Finding a chosen ionisation energy among films with (010) faces that contain selenium

The target is an ionisation energy of 5.8 eV, within 0.1 eV. There are 10 films with (010) faces that contain selenium to choose from. Candidates are calculated one by one, using r2SCAN in the unnamed plane-wave code. Earlier calculations give the band gap of each candidate. The table lists them.

```
candidate           crystal structure                   film  band gap (eV)
ZnGaAgSe3(010)                     Cm                 10.0 Å           1.75
Mg6Se5S(010)                     C2/m                  5.7 Å           0.74
FeAsSe(010)                    P2_1/c                  5.8 Å           0.28
Sc2Ge2Te4Se(010)                   Cm                 11.5 Å           1.34
RuPSe(010)                     P2_1/c                  5.9 Å           0.34
Cu2SiSe3(010)                      Cc                 17.4 Å           0.53
Ga10Hg5Se6S4(010)                   –  9 Å, S at the surface           1.22
BaSe2(010)                       C2/c                  4.8 Å           1.65
Li3AlGa2Se3S3(010)                 Cm                 16.5 Å           1.50
Ag2SiSe3(010)                  Cmc2_1                 10.8 Å           1.44
```

Among films with (010) faces that contain selenium, a larger band gap mostly goes with a higher ionisation energy. Earlier results show this. We use it to pick the next candidate. The first candidate is Ga10Hg5Se6S4(010). Its ionisation energy comes out at 5.2 eV. The value is too low. The next crystal, ZnGaAgSe3(010), has a larger band gap: 1.75 eV. It gives 5.8 eV. The search ends here. This crystal is the one sought.